Target: a strain normal to the plane of -0.785 % for MgZnSn4O10 (Amm2), with a tolerance of 0.200 %. The setting to vary is the biaxial strain in the (001) plane, and the calculations use PBEsol in VASP 6.6.1. We can only run the calculations at -2, -1, +1 and +2 %.

At -2 %, the first result is 1.567 %. Because a crystal that is stretched in a plane usually gets thinner across it and the current value is too high, the next setting to try is -1 %. This yields 0.775 %. The linear estimate from the last two runs puts the target near +1.0 %. We run at +1 %, the closest setting available, and get -0.752 %. This meets the target of -0.785 % within the tolerance. The search is complete.

The runs described above are summarized below in the order they were performed.

| strain (%) | normal strain (%) |
|---|---|
| -2 | 1.567 |
| -1 | 0.775 |
| 1 | -0.752 |